At which strain along [010] under uniaxial stress does the minimum direct gap of TiO2 (C2/m) come to 2.982 eV, within 0.006 eV? This was determined from PBE calculations in Quantum ESPRESSO 7.5. Only the settings -2, -1, 0, +1 and +2 % are accessible in the present set of runs.

Our initial setting of 0 % gives 2.921 eV.

To establish a direction after this too-low value, we calculated at +2 %, obtaining 2.870 eV.

Linear estimation from the last two results places the target near −2.4 %, so we ran −2 %, which yields 2.983 eV.

The result agrees with the target of 2.982 eV within the tolerance, so the search stopped here.